Using VASP 6.6.1 with r2SCAN+rVV10, I determine which of 13 crystals that contain oxygen has a band gap of 2.3 eV, to within 0.1 eV, by calculating one candidate after another. The crystal structures were relaxed beforehand with HSE06. The mean atomic mass is already known for each candidate:

<table>
<tr><th>candidate</th><th>structure</th><th>mean atomic mass (u)</th></tr>
<tr><td>LaLu3Al4O12</td><td>Im-3m</td><td>48</td></tr>
<tr><td>La3LuAl4O12</td><td>Im-3m</td><td>45</td></tr>
<tr><td>ZrSn3O8</td><td>Immm</td><td>48</td></tr>
<tr><td>Lu2VBiO8</td><td>I-4</td><td>61</td></tr>
<tr><td>AlGaO3</td><td>R3c</td><td>29</td></tr>
<tr><td>LaScAu2O4</td><td>C2/m</td><td>80</td></tr>
<tr><td>Ba2RuBiO6</td><td>Fm-3m</td><td>68</td></tr>
<tr><td>BiVO4</td><td>I4_1/amd</td><td>54</td></tr>
<tr><td>LuAlO3</td><td>cubic perovskite</td><td>50</td></tr>
<tr><td>Li2O</td><td>Pnma</td><td>10</td></tr>
<tr><td>NaNbO3</td><td>cubic perovskite</td><td>33</td></tr>
<tr><td>LaAlO3</td><td>cubic perovskite</td><td>43</td></tr>
<tr><td>ZrSnO4</td><td>I4_1md</td><td>46</td></tr>
</table>

Guide for the search: among crystals that contain oxygen, earlier results show that a higher mean atomic mass mostly comes with a smaller band gap.

My first calculation is for LaAlO3. It gives 4.0 eV. Since the result exceeds the target, I choose Lu2VBiO8, with a higher mean atomic mass of 61 u. It yields 2.3 eV. This is the crystal sought. The search is complete.